Search among crystals that contain oxygen for a given elastic constant C11

Among 10 crystals that contain oxygen, the search is for one with an elastic constant C11 of 271.10 GPa within 6.00 GPa, using SevenNet-0 calculations in SevenNet 0.13.0, one candidate at a time.

The table below lists the formation energy for each candidate, taken from earlier calculations.

| candidate | formation energy (eV/atom) |
|---|---|
| EuNb2O6 (P4/mmm) | -2.783 |
| Cu5HgSbO6 (P-31c) | -0.636 |
| ZnO (wurtzite) | -1.472 |
| LiInO (P4/mmm) | -1.145 |
| BaHfSO2 (P4/mmm) | -2.763 |
| CdSnO3 (R3c) | -1.446 |
| Ti2GaCuO6 (R3) | -2.287 |
| Rb2Sn2O5 (P4/mmm) | -1.496 |
| AlGaCu2O4 (P-3m1) | -1.726 |
| Ca2Ir3O8 (R-3m) | -1.486 |

For crystals that contain oxygen, earlier results point to a link: a higher formation energy usually comes with a lower elastic constant C11. The search uses this as a guide. Starting with ZnO, the calculation gives 186.44 GPa. This is too low, so a crystal with a lower formation energy is next: BaHfSO2, with -2.763 eV/atom. It gives 267.95 GPa. Thus the crystal being looked for is found after two runs.